Here the task is to pick, out of 10 gallium-doped crystals that contain carbon, one whose maximum gap near the Fermi level is 2.38 eV, within 0.10 eV. Each candidate is run separately with PBEsol in the unnamed plane-wave code. Earlier calculations give the change in volume per atom of every candidate, listed below.

```
candidate  crystal structure                                                                 defect  change in volume (%)
SiC                 wurtzite  Ga-doped, −0.75% biaxial strain in the (0001) plane, cell of 36 atoms                 0.702
Si4SnC5                   Cm                                             Ga-doped, cell of 50 atoms                -1.081
ZnCN2                  I-42d                                             Ga-doped, cell of 48 atoms                -0.292
CuBC4N4                P-43m                                             Ga-doped, cell of 40 atoms                -0.378
CaZnC2O6                 R-3                                             Ga-doped, cell of 40 atoms                 2.073
AgBC4N4                P-43m                                             Ga-doped, cell of 40 atoms                 5.332
CN                      Pnnm                                             Ga-doped, cell of 64 atoms                 3.385
ZrSiC2                   R3m                                             Ga-doped, cell of 28 atoms                 1.190
C                   P6_3/mmc                                             Ga-doped, cell of 72 atoms                 2.567
Y2C3N6                  C2/m                                             Ga-doped, cell of 33 atoms                 2.072
```

The choice is guided by a trend seen in earlier results for gallium-doped crystals that contain carbon: a larger change in volume per atom mostly goes with a larger maximum gap near the Fermi level. A first run on Ga-doped ZrSiC2 yields 1.11 eV. To bring the value up, Ga-doped CN is next, as its change in volume per atom is larger (3.385 %). The result is 2.82 eV. From a linear estimate, the target should be near a change in volume per atom of 2.820 %. Among the remaining crystals, Ga-doped C (2.567 %) is closest and gives 2.40 eV. Close enough: this is the crystal that was wanted.